Among 13 sheets that contain germanium, is there one whose band gap comes to 0.338 eV, within 0.070 eV? The band gap of each candidate is worked out in turn, using PBE in GPAW 26.7.0.

Earlier calculations already give the mean nearest-neighbour distance of each candidate, as the table below shows.

```
candidate     mean nearest-neighbour distance (Å)
ZnGeCl6                                     2.353
GeTe2                                       2.629
Hf3GeSe6S2                                  2.604
ZnGeI6                                      2.803
ZnGeBr6                                     2.539
TlGeTe                                      2.736
GeBi2Te3Se                                  3.004
GeSnBrN                                     2.229
ZnGeO2                                      2.025
GeSn3Br2N2                                  2.308
LaYGeI2                                     3.090
Ge6SnPbSe5S3                                2.537
GaGeTe                                      2.550
```

Previous results for sheets that contain germanium suggest a useful rule: where the mean nearest-neighbour distance is larger, the band gap is mostly smaller. The search makes use of this.

1. First up is ZnGeBr6: its band gap comes out at 1.450 eV.
2. That is too high, so the next candidate should have a larger mean nearest-neighbour distance: GeBi2Te3Se, with 3.004 Å. It gives 0.634 eV.
3. Since the value is above the target, a crystal with a larger mean nearest-neighbour distance comes next. LaYGeI2, whose mean nearest-neighbour distance is 3.090 Å, yields 0.339 eV.

That settles it: this is the crystal that meets the target of 0.338 eV.